We seek the biaxial strain in the (0001) plane at which the minimum direct gap of NaLiS2 (P6_3/mmc) comes to 2.19 eV, within 0.02 eV. Each run is a calculation with HSE06@PBE in GPAW. Before these calculations, the structures were relaxed with PBEsol. The available runs are limited to -3, -1.5, 0, +1.5 and +3 %.

A first calculation at -3 % gives 1.71 eV. With the first run at the edge of the range and its value too low, one side of the range is closed. The next run is at -1.5 %. Its value is 1.86 eV. A straight line through the last two runs reaches the target at about +1.8 %. The nearest available setting is +1.5 %, and it gives 2.09 eV. By a linear estimate, the target lies at about +2.8 %. The closest setting we can use is +3 %, which gives 2.19 eV. At +3 %, the value of 2.19 eV lies within the tolerance. The search ends after four runs.